# Finding the strain along [001] under uniaxial stress that gives Ba2TiRuO6 (P4/mmm) a chosen density

The task here is to find the strain along [001] under uniaxial stress that brings the density of Ba2TiRuO6 (P4/mmm) to 6.78 g/cm³, with a tolerance of 0.01 g/cm³. The answer comes from calculations with HSE06 using the unnamed code. Calculations are available only at the following settings: 0, +0.8, +1.6 and +2.4 %.

Our starting point is 0 %, which gives 6.84 g/cm³.

The value so far is too high. Since stretching a crystal usually lowers its density, the next setting should lie on the side this indicates, so we try +1.6 %. It gives 6.78 g/cm³.

This is within the tolerance of the target, so the search ends here.